For 12 crystals of two elements, the task is to find one whose mean nearest-neighbour distance equals 3.1322 Å within 0.0500 Å, by calculating the mean nearest-neighbour distance of single candidates in MACE 0.3.16 with MACE-MPA-0.

The table below lists the candidates together with their mean atomic mass, which is available beforehand.

\begin{tabular}{lrr}
\hline
candidate & structure & mean atomic mass (u) \\
\hline
LuTl3 & Cu3Au type & 197 \\
SnSe & rock salt & 99 \\
MnW & Cmm2 & 119 \\
La2C3 & I-43d & 63 \\
Co3Rh & P-6m2 & 70 \\
ZrHf3 & Pmm2 & 157 \\
CdTe & P3\_121 & 120 \\
EuO & rock salt & 84 \\
Ag4Mo & I4/m & 105 \\
FeRu & CsCl type & 78 \\
Cu4O3 & I4\_1/amd & 43 \\
Ni2Au & C2/m & 105 \\
\hline
\end{tabular}

In earlier results for crystals of two elements, the mean atomic mass and the mean nearest-neighbour distance mostly rise together: a higher mean atomic mass goes with a larger mean nearest-neighbour distance. This trend is used in selecting the next candidate.

Starting with LuTl3, a value of 3.3432 Å was obtained. Since the value was above the target, ZrHf3 was tried next, with a lower mean atomic mass of 157 u. The result was 3.1389 Å. This crystal reproduces 3.1322 Å within the tolerance and is therefore the one that was looked for.